We searched for the biaxial strain in the (111) plane that brings the volume per atom of FeSi (P2_13) to 10.68 Å³ within 0.03 Å³, using r2SCAN in GPAW 26.7.0. The calculations are limited to -2, -1, 0, +1 and +2 %.

A first calculation at +2 % yields 11.15 Å³.

The value so far is too high. Since stretching a crystal usually gives it more volume, the next setting is +1 %, which gives 10.98 Å³.

From a straight line through the last two runs, the estimate is −0.8 %. The run at −1 %, nearest to it, gives 10.66 Å³.

That is within tolerance, so no further run is needed. The search took three runs.